At which pressure does the mean nearest-neighbour distance of Cd2TeSe (P-6m2) reach 2.84 Å? A deviation of 0.01 Å is allowed. The runs use PET-MAD-S 1.6 in UPET. The settings at which a calculation may be performed are restricted to 0, 1.5, 3, 4.5 and 6 GPa.

The first result is 2.86 Å. It comes from the run at 4.5 GPa. So far the result was too high. It is known that pressure usually brings the atoms closer together. That pointed to 6 GPa as the next setting. The run gave 2.84 Å. The target is met within the tolerance. That ends the search after two runs.